Among 10 films with (110) faces, one is sought whose electron affinity equals 1.360 eV within 0.100 eV. The candidates are calculated one after the other with LDA in SIESTA.

The table below lists the band gap of each candidate, as obtained in earlier calculations.

```
candidate        crystal structure                     film  band gap (eV)
CsCl(110)                        –  14 Å, Cl at the surface            4.9
InAs(110)              zinc blende                    8.8 Å            0.9
In2SbAs(110)                     –   9 Å, As at the surface            0.7
GaCuSe2(110)                 I-42d                    4.0 Å            2.0
ZnTe(110)              zinc blende                    8.7 Å            2.1
SnPb2TeSe2(110)             I4/mmm                    9.2 Å            0.3
Hg3TeS2(110)                     –    7 Å, S at the surface            0.5
NaH(110)                 rock salt                    6.8 Å            2.8
ScInN2(110)                 P4/mmm                    9.2 Å            0.2
MgGeAs2(110)                 I-42d                    8.4 Å            0.8
```

The choice is guided by earlier results for films with (110) faces: where the band gap is larger, the electron affinity mostly takes a smaller value. The search begins with ScInN2(110). Its electron affinity is calculated to be 3.824 eV. Since the value is too high, a candidate with a larger band gap is chosen, namely NaH(110) (2.8 eV). The calculation gives 1.346 eV. This lies within the tolerance, and the crystal is accordingly the one sought.